Locating the pressure that sets the volume per atom of AlGa2N3 (P3m1)

We sought the pressure at which the volume per atom of AlGa2N3 (P3m1) reaches 10.83 Å³, within 0.04 Å³, using PBEsol calculations in VASP. No setting other than 0, 4, 8, 12 and 16 GPa is accessible to the calculations.

We started at 0 GPa and obtained 11.06 Å³.

So far the result is too high. It is known that pressure lowers the volume per atom. The search therefore moves to 4 GPa. There the value is 10.85 Å³. This lies within the tolerance of the target value. No further runs are needed.